# Share of Ge replaced by Si as a means of setting the transverse speed of sound of Mg2Ge (antifluorite)

For Mg2Ge (antifluorite), the share of Ge replaced by Si is sought that yields a transverse speed of sound of 3.87 km/s, with a tolerance of 0.06 km/s. Answers are obtained from WC calculations carried out with SIESTA 5.4.2. Runs could be performed exclusively at 0, 25, 50, 75 and 100 %, and no intermediate settings were considered.

An initial calculation at 25 % yields 4.06 km/s. This value is too high, and since a single run does not indicate the direction of change, a second run is made at 75 %. It gives 4.61 km/s. A linear estimate from the last two runs gives about 8 %. The nearest setting that can be used is 0 %, yielding 3.85 km/s. The result agrees with the target of 3.87 km/s within the tolerance, which concludes the search.